Which of 8 crystals that contain selenium reaches a minimum direct gap of 1.5 eV, within 0.1 eV? We answer this with HSE06@PBE in GPAW, calculating one candidate at a time. Before these calculations, we relax all crystal structures with PBE+D3(BJ).

Each candidate comes with a known mean atomic mass, listed below.

| candidate | structure | mean atomic mass (u) |
|---|---|---|
| WSeS | Pm | 98 |
| In3TeSeS | Cm | 97 |
| MoSeS | Pm | 69 |
| Ga2SeS | C2/m | 63 |
| GaInSeS | P-3m1 | 74 |
| Ga7InSe4S4 | Cm | 65 |
| Ga2TeSe | P6_3mc | 87 |
| W2Se3S | C2/m | 106 |

The search draws on a trend from earlier results: crystals that contain selenium with a higher mean atomic mass mostly have a smaller minimum direct gap.

1. The search begins with Ga2TeSe, which gives 0.9 eV.
2. Too low, so we choose Ga2SeS, whose mean atomic mass is lower at 63 u. Its result is 2.0 eV.
3. A linear estimate through the last two results gives a mean atomic mass of about 74 u for the target. GaInSeS, at 74 u, comes closest among those left and yields 1.3 eV.
4. From a straight line through the last two points, the target lies at a mean atomic mass near 71 u. The nearest remaining crystal, MoSeS at 69 u, returns 1.8 eV.

The results so far and the search rule suggest that the wanted crystal should have a mean atomic mass between 69 u and 74 u. No untried candidate falls in this range, so the search stops here. Across four runs, the closest value is 1.3 eV, for GaInSeS.